Target: formation energy of -0.440 eV/atom (tolerance 0.060 eV/atom). Candidates: 11 crystals of space group Amm2 that contain sulfur. Method: PBE, VASP, one candidate per run.

The candidates and their known mean atomic mass:

| candidate | mean atomic mass (u) |
|---|---|
| Mg2Zn2SeS3 | 44.32 |
| Au4SeS | 149.82 |
| MgCdSn2PbS5 | 74.16 |
| Ga2In6Te7S | 109.60 |
| Ga4Au4TeSe6S | 106.27 |
| Ga4In4TeSe6S | 85.73 |
| MgFeS2O8 | 22.69 |
| ZrTi3S6O2 | 38.27 |
| Li3PSeS3 | 28.37 |
| K5PS4Cl2 | 35.47 |
| Cd3CoS4 | 65.55 |

The choice of the next candidate follows a trend seen in earlier results for crystals of space group Amm2 that contain sulfur: a higher mean atomic mass mostly comes with a higher formation energy.

The search starts with MgCdSn2PbS5, which gives -0.605 eV/atom. Too low. Next candidate with a higher mean atomic mass: Ga4In4TeSe6S (85.73 u), result -0.469 eV/atom. Search complete: this crystal meets -0.440 eV/atom.